Using the unnamed code with PBE+D3(BJ), we calculate the volume per atom of 9 crystals of two elements one at a time, until one reaches 29.5 Å³ within 0.3 Å³.

Below, the candidates are listed with their mean atomic mass, which we know beforehand.

```
candidate	mean atomic mass (u)
P2S3 (C2/m)	31.6
ZnCl2 (R-3m)	45.4
In2Te3 (I4_1/amd)	122.5
HfCl4 (C2/c)	64.1
HfCl4 (P2/c)	64.1
HfSe2 (fluorite)	112.1
ZrSe2 (CdI2 type)	83.1
As8Te9 (R-3m)	102.8
MgCl2 (R-3m)	31.7
```

Earlier results for crystals of two elements show that those with a higher mean atomic mass mostly have a larger volume per atom. We use this to guide the choice of candidates.

The first candidate is ZnCl2, and its volume per atom comes out as 21.4 Å³.

That lies below the target, so we look for a higher mean atomic mass. The choice is HfSe2, whose mean atomic mass is 112.1 u, and the result is 22.8 Å³.

We are below the target, and a crystal with a higher mean atomic mass comes next: In2Te3, at 122.5 u. Its result is 29.4 Å³.

This crystal is the one we were looking for, so the search ends here.